## Which of the films with (111) faces has the wanted surface energy

Which of 11 films with (111) faces has a surface energy of 0.356 J/m², within 0.080 J/m²? The surface energy is calculated for one candidate at a time with PBEsol in VASP 6.6.1.

Earlier calculations provide the mean nearest-neighbour distance of every candidate. The table shows them.

\begin{tabular}{lrrr}
\hline
candidate & crystal structure & film & mean nearest-neighbour distance (Å) \\
\hline
Au3Pt(111) & Cu3Au type & 7.0 Å & 2.83 \\
Fe3Pd(111) & Cu3Au type & 8.5 Å & 2.54 \\
AuPd3(111) & Cu3Au type & 6.8 Å & 2.76 \\
Ag3Au(111) & Cu3Au type & 4.7 Å & 2.86 \\
TiNi3(111) & Cu3Au type & 8.2 Å & 2.45 \\
Ag(111) & fcc & 14.0 Å & 2.85 \\
Pt(111) & fcc & 6.8 Å & 2.77 \\
Rb2Se(111) & antifluorite & 18.4 Å & 3.44 \\
HfIr3(111) & Cu3Au type & 4.5 Å & 2.66 \\
NiSi2(111) & fluorite & 12.5 Å & 2.31 \\
CoSi2(111) & fluorite & 6.2 Å & 2.28 \\
\hline
\end{tabular}

For films with (111) faces, earlier results link mean nearest-neighbour distance and surface energy. A larger mean nearest-neighbour distance usually comes with a lower surface energy. The next candidate is chosen on this basis.

First comes Fe3Pd(111), with a surface energy of 2.170 J/m². The value is too high. So the next pick is Rb2Se(111), whose mean nearest-neighbour distance is larger, at 3.44 Å. It gives 0.152 J/m². The value is too low. So the next pick is Ag3Au(111), whose mean nearest-neighbour distance is smaller, at 2.86 Å. It gives 1.000 J/m². After three runs, the search stops here. The wanted crystal should have a mean nearest-neighbour distance from 2.86 Å to 3.44 Å. This follows from the results so far and the search rule. No remaining candidate lies in that window. The closest result was for Rb2Se(111), with 0.152 J/m².